**Screening crystals that contain phosphorus for a wanted bulk modulus**

Goal: find, among 12 crystals that contain phosphorus, a crystal whose bulk modulus is 276.0 GPa give or take 4.0 GPa. Method: GFN1-xTB, code: tblite, one crystal per run.

From earlier calculations we already know the volume per atom of every candidate. Here they are:

| candidate | volume per atom (Å³) |
|---|---|
| B3AsP2 (Pmm2) | 12.3 |
| Ga5SbAs3P (R3m) | 24.7 |
| Al5As3P2 (Cm) | 21.5 |
| In4SbP3 (I-42m) | 28.1 |
| GaIn5P6 (P3m1) | 25.8 |
| Al6As5P (Cm) | 21.6 |
| In5As2P3 (Imm2) | 27.1 |
| Ga4SbP3 (Amm2) | 23.9 |
| B4AsP3 (P-43m) | 12.3 |
| B4PN3 (Pm-3m) | 7.0 |
| Ga2InP3 (Imm2) | 23.4 |
| AlGa2In3P6 (Pm) | 23.9 |

To pick candidates we lean on earlier results for crystals that contain phosphorus: those with a larger volume per atom mostly have a lower bulk modulus.

1. We start with GaIn5P6, which gives 68.9 GPa.
2. That is too low, so next we take a crystal with a smaller volume per atom: B4PN3, whose volume per atom is 7.0 Å³. It gives 273.6 GPa.

The result lies within the tolerance, so this crystal is the one we wanted.